This search asks at which thickness of a film with (110) faces the mean nearest-neighbour distance of LiZnP (half-Heusler) reaches 2.412 Å, within 0.001 Å. PET-OMAD-S calculations in UPET 0.3.1 answer it. A run is possible at 6.1, 10.2, 14.2 and 18.3 Å, and at no setting in between or beyond.

A first run at 14.2 Å returns 2.422 Å.

The result exceeds the target. To learn which way to move, we add a run at 10.2 Å and get 2.411 Å. This value falls within the tolerance of the target, so the search ends here after two runs.